### Search over biaxial strain in the (0001) plane for a set density of NaLiTaNbO6 (R3)

Search for the biaxial strain in the (0001) plane that brings the density of NaLiTaNbO6 (R3) to 6.188 g/cm³, within 0.009 g/cm³, using PET-OMAD-S+D3(BJ) calculations in UPET 0.3.1. Only -2.4, -1.6, -0.8 and 0 % can be run, and nothing else is available.

Began at 0 % and got 6.005 g/cm³. As the value is too low and stretching a crystal usually lowers its density, the search moves to -0.8 %. This gives 6.066 g/cm³. A straight line through the last two runs reaches the target at about -2.40 %. Nearest available setting is -2.4 %, which gives 6.191 g/cm³. That meets the target of 6.188 g/cm³ within tolerance. No further runs needed.